The task is to determine the pressure that brings the density of ZrNbCN (P4/mmm) to 7.60 g/cm³ ± 0.02 g/cm³, by calculations with PET-OMat-S in UPET. No setting other than 0, 4, 8, 12 and 16 GPa is available for a run.

At 0 GPa, the starting point, the result is 7.38 g/cm³. So far the result is too low. It is known that pressure raises the density. The search therefore moves to 4 GPa, which gives 7.49 g/cm³. A straight line through the last two runs reaches the target at about 8.0 GPa. The nearest available setting is 8 GPa, which gives 7.59 g/cm³. This meets the tolerance. The search is complete.

The following table summarises each run in turn, from first to last.

```
pressure (GPa)  density (g/cm³)
0                          7.38
4                          7.49
8                          7.59
```